We have been working through 17 films that contain silicon to find one with a work function of 4.094 eV, within 0.040 eV, by calculating the work function of each candidate in turn with LDA in VASP. The mean nearest-neighbour distance of each candidate is known from earlier calculations and is listed in the table below.

```
candidate	crystal structure	film	mean nearest-neighbour distance (Å)
ZrPtSi2(100)	Pmn2_1	4.1 Å	2.490
NiSi2(111)	fluorite	9.3 Å	2.293
Co2NiSi6(001)	Immm	11.2 Å	2.280
WMo2Si6(001)	C222	13.1 Å	2.496
CoNi2Si6(100)	Immm	5.6 Å	2.281
W2MoSi6(001)	C222	6.6 Å	2.512
TiSiGe(001)	C2/c	10.7 Å	2.528
NiIr2Si6(100)	Immm	5.9 Å	2.330
Ni2SiGe(001)	P2_1	4.6 Å	2.308
Ti2Ni2SiGe(100)	Pmn2_1	7.3 Å	2.340
NiSi(001)	Pnma	5.5 Å	2.210
TaWSi(010)	–	9 Å, Ta at the surface	2.525
Zr2Ti3Si5(010)	–	10 Å, Zr at the surface	2.612
TiMoSi2(010)	P2_1/m	7.9 Å	2.446
Ta2W3MoSi3(010)	–	9 Å, Mo at the surface	2.498
CoNiSi2(010)	Pmn2_1	10.3 Å	2.241
PdPtSi2(010)	Pmn2_1	5.5 Å	2.380
```

Since earlier work on films that contain silicon found that a larger mean nearest-neighbour distance usually accompanies a smaller work function, the candidates were chosen with this in mind.

For Ni2SiGe(001), the first candidate, the work function turned out to be 4.845 eV. That was higher than wanted, so the search continued with W2MoSi6(001), which has a larger mean nearest-neighbour distance at 2.512 Å. Its result was 4.563 eV. With the value above the target, we moved to TiSiGe(001), whose mean nearest-neighbour distance of 2.528 Å is larger, and found 4.119 eV. With this result the sought crystal had been found, and no further candidates were examined.